Here we search for the pressure at which the lattice parameter a of TaVMoO8 (Cm) equals 19.96 Å to within 0.01 Å, using PBEsol in VASP. We can only run the calculation at 0, 2.5, 5, 7.5 and 10 GPa.

We start at 7.5 GPa, which gives 19.75 Å.

So far the result is too low. We know that pressure usually shortens the lattice parameters, and that points the search toward 2.5 GPa. The run with 2.5 GPa gave 19.89 Å.

A straight line through the last two runs reaches the target at about 0.0 GPa. The nearest available setting is 0 GPa, which gives 19.95 Å.

This meets the target of 19.96 Å within the tolerance, so no further runs are needed.

To keep things easy to follow, all runs are collected below in the order they were done.

```
pressure (GPa)  a (Å)
7.5             19.75
2.5             19.89
0               19.95
```